Here the search runs over 9 crystals of space group P3m1. The aim is a Young's modulus of 343.68 GPa, within 10.00 GPa, and each candidate is calculated separately with MACE-MPA-0 in MACE. We begin from the volume per atom of the candidates, available from earlier calculations and listed below.

| candidate | volume per atom (Å³) |
|---|---|
| Hf2NbSiC4 | 14.4 |
| Ta4GeSnC4 | 15.6 |
| Al2Ga6As7P | 23.3 |
| AlCuRh | 13.6 |
| AlIn2Sb3 | 33.9 |
| Zn3HgSeS3 | 22.7 |
| ZrHfTiN3 | 11.2 |
| ScZrAl | 20.7 |
| TiNb3SiC3 | 12.4 |

For crystals of space group P3m1, previous results indicate that the volume per atom and the Young's modulus tend to move in opposite directions, those with a larger volume per atom mostly having a lower Young's modulus. We use this to pick candidates.

We begin with Al2Ga6As7P and obtain 87.62 GPa. Since the value is too low, the next candidate is ZrHfTiN3, with a smaller volume per atom of 11.2 Å³. Its result is 347.25 GPa. With this, the crystal that matches the target of 343.68 GPa has been found.